# Screening point defects in crystals that contain nitrogen for a target change in volume per atom

Question: which of 12 point defects in crystals that contain nitrogen has a change in volume per atom of 0.685 %, within 0.100 %? The change in volume per atom is calculated for one candidate at a time with PET-OMAD-S in UPET.

Distance to the site's neighbours of each candidate, from earlier calculations:

```
candidate  crystal structure                                              defect  mean distance to neighbours (Å)
TiTaCN                P4/mmm                          Hf-doped, cell of 32 atoms                            2.216
Zr5HfN6                 C2/m                                             16.7% F                            2.427
TaMoCN                 P-6m2                           O-doped, cell of 32 atoms                            2.260
Si3N4                 P6_3/m                          Ge-doped, cell of 28 atoms                            1.823
Hf3TiCN3                 R3m                                             16.7% B                            2.283
ZrHf2N2                 R-3m                                              25% Ti                            2.208
TiW3C2N2                P3m1                           B-doped, cell of 32 atoms                            2.192
GaN                   Cmc2_1  12.5% C, +1.2% biaxial strain in the (11-20) plane                            1.960
TaW2N3                 P-6m2                                             16.7% O                            2.417
Hf6C5N                  C2/m                                            8.33% Zr                            2.311
TaNbCN                  Pmm2                           O-doped, cell of 32 atoms                            2.257
TaWCN                   Pmm2                                            12.5% Si                            2.350
```

For point defects in crystals that contain nitrogen, distance to the site's neighbours and change in volume per atom have mostly risen together in earlier results: a larger distance to the site's neighbours, a larger change in volume per atom. Candidates are picked accordingly.

First run on Zr5HfN6 with 16.7% F: 2.575 %.

Since the value is above the target, TaWCN with 12.5% Si follows, with its smaller distance to the site's neighbours of 2.350 Å. It gives 3.144 %.

Against the rule of thumb, TaWCN with 12.5% Si lands further from the target. The distance to the site's neighbours alone does not decide the result. A smaller distance to the site's neighbours should lower the result. Candidate O-doped TaNbCN (2.257 Å) gives -0.362 %.

Straight-line estimate: distance to the site's neighbours 2.285 Å. Next: Hf3TiCN3 with 16.7% B, at 2.283 Å. Result 2.403 %.

The result is too high. The next candidate is O-doped TaMoCN, with a smaller distance to the site's neighbours of 2.260 Å. It gives 0.634 %.

This crystal meets the target within tolerance, found after five runs. End of search.